### Dependence of the mean nearest-neighbour distance of K2Al2Sb2O7 (P-3m1) on the shear strain between [1-100] and [0001]

At what shear strain between [1-100] and [0001] does the mean nearest-neighbour distance of K2Al2Sb2O7 (P-3m1) come to 1.9618 Å, within 0.0005 Å? To find out, calculations were run with PBEsol in VASP. Calculations are available only at the settings 0, +1.2, +2.4 and +3.6 %.

The initial run is made at +3.6 % and gives 1.9520 Å. The result of the first run, made at an end of the range, is too low. Only settings on one side are left, and +1.2 % comes next, giving 1.9585 Å. From the last two runs, a linear estimate puts the target at roughly 0.0 %. At 0 %, the nearest setting available, the result is 1.9621 Å. The result falls within the tolerance, which ends the search after three runs.